This memo covers a search through 9 crystals that contain tantalum for a Debye temperature of 560 K, with a tolerance of 7 K. I run WC calculations in SIESTA on one candidate at a time.

The mean atomic mass is already known for every candidate and is listed below.

| candidate | structure | mean atomic mass (u) |
|---|---|---|
| TaNb | CsCl type | 136.9 |
| TaFe3 | Fm-3m | 87.1 |
| ZrTaC2 | P4/mmm | 74.0 |
| K2TaBiO6 | Fm-3m | 56.4 |
| TaNbP2O10 | P4mm | 35.4 |
| Ta2Al3Co | R-3m | 83.6 |
| BaTaO3 | cubic perovskite | 73.3 |
| TaFeSb | half-Heusler | 119.5 |
| TaNbAl2O8 | Cm | 38.0 |

Earlier results for crystals that contain tantalum show that those with a higher mean atomic mass mostly have a lower Debye temperature. This relation guides the choice among the candidates. The first calculation, for TaFeSb, gives a Debye temperature of 375 K. That is too low, so the next candidate should have a lower mean atomic mass. I chose BaTaO3, whose mean atomic mass is 73.3 u. It gives 474 K. The value lies below the target, which points to a lower mean atomic mass. The next candidate is TaNbAl2O8, with 38.0 u, and it yields 562 K. That matches the target of 560 K, and the search ends after three runs.